WMo2 (C2/m) and biaxial strain in the (001) plane: a step-by-step search for a wanted density

The task is to find the biaxial strain in the (001) plane at which WMo2 (C2/m) has a density of 13.58 g/cm³, give or take 0.03 g/cm³. We use PBEsol in VASP 6.6.1 and try one setting after another. Only -2, -1, 0, +1 and +2 % are available as settings for the runs, and any answer must be chosen from among them.

We begin with a first run at 0 %, which gives 13.44 g/cm³. With a value that is too low, we can use what physics tells us to pick the next setting. In this case stretching a crystal usually lowers its density, which points toward -2 %, and that setting gives 13.74 g/cm³. If we draw a straight line through the two most recent results, it meets the target near -0.9 %. We therefore run at -1 %, the closest available setting, and get 13.59 g/cm³. This is close enough to 13.58 g/cm³ to count as a match, so no further runs are needed. In total we made three runs.